The question is which of 12 crystals of space group P-6m2 that contain nitrogen has a density of states near the Fermi level of 0.32 states/eV per atom within 0.03 states/eV per atom. To answer it, we calculate the density of states near the Fermi level with rev-vdW-DF2 in VASP, taking the candidates one by one. Before starting, we list the volume per atom of each candidate, which is known from earlier calculations.

```
candidate  volume per atom (Å³)
GeSnN2                     15.9
B3SbN4                     11.3
VNiBr2N2                   16.3
VFeBr2N2                   16.7
HgSiPN                     19.6
VCoN2Cl2                   15.2
CoBN2                      10.8
InBPN                      17.6
NiBPN                      13.7
BaSiN2                     22.8
BeSiN2                      9.6
InB3P2N2                   15.0
```

Our choice is guided by earlier results for crystals of space group P-6m2 that contain nitrogen, in which a larger volume per atom mostly went along with a higher density of states near the Fermi level.

We start with InBPN, whose density of states near the Fermi level comes out as 0.86 states/eV per atom. This is too high, so a crystal with a smaller volume per atom is chosen next: B3SbN4, with a volume per atom of 11.3 Å³. It gives 0.30 states/eV per atom. The result lies close enough to the target of 0.32 states/eV per atom, and this crystal is therefore the one sought.